This search asks which of 11 point defects in crystals that contain arsenic reaches a change in volume per atom of -1.71 %, within 0.10 %. We use PBE in VASP and calculate one candidate at a time. The following table gives, for each candidate, the distance to the site's neighbours found in earlier calculations.

```
candidate   crystal structure                                              defect  mean distance to neighbours (Å)
In2AsN                   P3m1                                            12.5% Cd                           2.1891
Cu3AsS4                Pmn2_1                           P-doped, cell of 32 atoms                           2.1183
Al4AsP3                   R3m                          Sn-doped, cell of 32 atoms                           2.5993
GaIn2AsP2                P3m1                          Se-doped, cell of 24 atoms                           2.6804
MoSiAs                 P4/nmm                          Sb-doped, cell of 24 atoms                           2.6794
Al2AsP                  P-4m2                          Te-doped, cell of 32 atoms                           2.7143
Al3Ga3AsP5                 P1                          Be-doped, cell of 36 atoms                           2.2160
Al3Sb2As                 P3m1                          Se-doped, cell of 36 atoms                           2.6029
In5Sb2As3                  Cm                                              20% Hg                           2.7034
Al4SbAsP2                 R3m                           S-doped, cell of 32 atoms                           2.5068
In4Sb2AsP                 R3m  6.25% Si, −0.5% biaxial strain in the (0001) plane                           2.4973
```

A useful guide here comes from earlier results for point defects in crystals that contain arsenic. In these, a larger distance to the site's neighbours is mostly found together with a larger change in volume per atom, and we chose candidates accordingly. We begin the search with Sn-doped Al4AsP3 and obtain a change in volume per atom of 1.66 %. The result is above the target. Following the rule of thumb, we turn to a smaller distance to the site's neighbours and try In2AsN with 12.5% Cd (2.1891 Å), which gives -1.64 %. This is the crystal we were looking for, so the search ends here after two runs.